Our target is a density of 8.58 g/cm³ for ZrHfO4 (R-3m), with a tolerance of 0.01 g/cm³. The setting we vary is the pressure, and each run uses r2SCAN in VASP. The workflow can run calculations only at 0, 1.5, 3, 4.5 and 6 GPa.

Our first setting is 0 GPa. The result is 8.54 g/cm³.

The current value is too low. Since pressure raises the density, the next setting has to lie on the side that corrects this, which is 1.5 GPa. It gives 8.59 g/cm³.

That is close enough to 8.58 g/cm³ to fall within the tolerance, and the search stops after two runs.